**Which of the crystals that contain phosphorus meets a target effective electron mass**

Among 10 crystals that contain phosphorus, one with an effective electron mass of 0.075 mₑ, within 0.010 mₑ, is sought. Each candidate gets a separate PBEsol calculation in GPAW 26.7.0. Earlier calculations give the minimum direct gap of each candidate:

| candidate | structure | minimum direct gap (eV) |
|---|---|---|
| Cu3PS3 | R3c | 1.551 |
| Al3InAs2P2 | Pmm2 | 1.267 |
| Ca3PN | Pm-3m | 0.737 |
| Al2AsP | F-43m | 1.296 |
| CaZn2P2 | P-3m1 | 1.022 |
| KZnP | P-6m2 | 0.941 |
| Na3P | P6_3/mmc | 0.438 |
| K4BeAsP | R3m | 1.084 |
| Al2BP3 | I-4m2 | 0.892 |
| LuPO4 | I4_1/amd | 5.986 |

Among crystals that contain phosphorus, earlier results link a larger minimum direct gap to a larger effective electron mass in most cases. The search uses this.

The first candidate is Al3InAs2P2, with an effective electron mass of 0.294 mₑ.

A smaller minimum direct gap should lower the result, so Ca3PN (0.737 eV) follows and gives 0.278 mₑ.

The value exceeds the target, which points to a smaller minimum direct gap. Na3P, with 0.438 eV, gives 0.077 mₑ.

The search ends here. This crystal meets the target of 0.075 mₑ.